Among 15 films that contain phosphorus, I look for one whose electron affinity is 4.093 eV within 0.030 eV. Each candidate gets its own RPBE calculation in GPAW. The geometries come from a prior relaxation carried out with PBEsol. From earlier calculations I already have the band gap for every candidate:

| candidate | crystal structure | film | band gap (eV) |
|---|---|---|---|
| Al2Ga4SbAsP4(11-20) | – | 8 Å, As at the surface | 1.04 |
| GaP(110) | zinc blende | 15.4 Å | 1.20 |
| Al2Ga4BiSbP4(11-20) | – | 8 Å, Bi at the surface | 0.91 |
| Al5As2P3(010) | Imm2 | 9.8 Å | 0.99 |
| GaInSbP(11-20) | R3m | 8.4 Å | 0.94 |
| In2SbP(11-20) | R3m | 8.8 Å | 1.08 |
| BPC2(110) | P222_1 | 14.3 Å | 0.43 |
| Ga4Sb2AsP(010) | Cm | 6.2 Å | 0.16 |
| AlIn2P3(010) | Imm2 | 6.1 Å | 0.69 |
| Al2SbP(110) | – | 9 Å, P at the surface | 0.84 |
| BP(10-10) | – | 8 Å, B at the surface | 0.70 |
| GaIn2P3(100) | I-4m2 | 4.0 Å | 1.60 |
| AlInAsP(010) | Cc | 8.2 Å | 1.41 |
| GaBP2(11-20) | P3m1 | 3.5 Å | 1.32 |
| AlGa2SbP2(11-20) | – | 8 Å, Sb at the surface | 0.95 |

For films that contain phosphorus, earlier results link a larger band gap to a lower value of electron affinity in most cases. I pick candidates with this in mind.

The first candidate is Ga4Sb2AsP(010), with an electron affinity of 4.511 eV. Too high, so I move to a larger band gap and pick AlIn2P3(010) (0.69 eV). The result is 4.458 eV. The result is above the target. Next is In2SbP(11-20), with a larger band gap of 1.08 eV, which gives 3.553 eV. Linear estimate from the last two runs: a band gap of about 0.85 eV. Of those left, Al2SbP(110) (0.84 eV) is nearest and gives 4.077 eV. This crystal meets the target, and I end the search.